The search covers 11 crystals that contain aluminium, looking for one with a band gap of 1.234 eV, within 0.100 eV. Each candidate is calculated separately with r2SCAN in GPAW 26.7.0. All geometries had first been relaxed with PBE, a different method from the one used here.

The mean atomic masses of all candidates are known from the start:

| candidate | structure | mean atomic mass (u) |
|---|---|---|
| AlPtW6 | Pm-3 | 166 |
| AlGa2SbN2 | Cm | 53 |
| Al4SbAsP2 | Cm | 46 |
| Al6AsP5 | P31m | 33 |
| TiAlCoMo | F-43m | 57 |
| Al2SbAs | Cm | 63 |
| AlNi2Ge | P4/mmm | 54 |
| RbAlF4 | P4/mbm | 31 |
| AlInCu2O4 | P2/m | 42 |
| Al3Sb2As | I-4m2 | 67 |
| Al5GaWO12 | P1 | 31 |

A pattern from earlier results for crystals that contain aluminium helps here: those whose mean atomic mass is higher mostly have a band gap that is smaller.

For TiAlCoMo, the first candidate, the result is 0.000 eV. Since the result is too low, the search turns to Al6AsP5, whose mean atomic mass is lower at 33 u. Its result is 2.263 eV. The result lies above the target. We move to a crystal with a higher mean atomic mass, AlGa2SbN2 (53 u), and get 0.000 eV. A straight-line estimate from the last two runs calls for a mean atomic mass of around 42 u. Next comes AlInCu2O4, the nearest remaining candidate at 42 u, which gives 1.229 eV. The value lies within the tolerance, which makes this crystal the answer to the search.